Finding a crystal with a chosen volume per atom among crystals that contain silicon

Aim: a crystal among 10 crystals that contain silicon with a volume per atom of 14.169 Å³, within 0.500 Å³. Method: PBE in VASP 6.6.1, one candidate at a time. I use the known mean atomic mass of each candidate, given in this table:

| candidate | structure | mean atomic mass (u) |
|---|---|---|
| HfTa3Si3Ge | Pm | 109.8 |
| Hf3Ti4NbSi8 | Pmm2 | 65.3 |
| NbCrWSi6 | I4mm | 55.3 |
| Nd6Ni2Si3 | Pm | 97.0 |
| HfSiGe2 | P-4m2 | 88.0 |
| Ni2Pd2Si3Ge | Pm | 60.9 |
| Ba2AgSi3 | Fddd | 77.8 |
| ZrHf3Si4 | Pmm2 | 92.4 |
| Tm2FeSi2 | C2/m | 90.0 |
| HfCoNi2Si4 | Pm | 58.4 |

In earlier results for crystals that contain silicon, the ones with a higher mean atomic mass have mostly shown a larger volume per atom. This guides which candidate I try next.

For the first candidate, HfSiGe2, the result is 25.261 Å³.

The value is above the target. I move to NbCrWSi6, whose mean atomic mass is lower (55.3 u), and obtain 13.485 Å³.

Linear estimate from the last two results: the target at a mean atomic mass near 57.2 u. The closest remaining candidate is HfCoNi2Si4, with 58.4 u, and it yields 13.768 Å³.

This crystal is the one I was looking for, so the search ends here.